### Which pressure gives Ti4O5 (I4/m) the wanted volume per atom

Finding the pressure at which the volume per atom of Ti4O5 (I4/m) is 10.09 Å³, within 0.03 Å³, took several PBE calculations in VASP, which I describe below. I should add that I can only run the calculations at 0, 3, 6 and 12 GPa and at nothing in between.

The first run, at 0 GPa, gave 10.22 Å³. Since the value was too high and pressure lowers the volume per atom, the sensible next step was 6 GPa. It gave 9.94 Å³. A straight line through the last two runs reaches the target at about 2.8 GPa, and the nearest setting available is 3 GPa, which gave 10.08 Å³. Since this lies within the tolerance, the search was complete after three runs.